I wanted to find the share of Sn replaced by C at which Sn (diamond) has a lattice parameter a of 5.031 Å, give or take 0.200 Å, and used r2SCAN in the unnamed code to get there. For this I'm restricted to runs at 0, 12.5, 50, 87.5 and 100 %.

At 0 % the first calculation gives 6.567 Å.
With the first run placed at one end of the range of settings and its result too high, all remaining candidates lie on a single side. Among them, 50 % comes next, and it gives 5.049 Å.
Since this is within the tolerance, I ended the search here.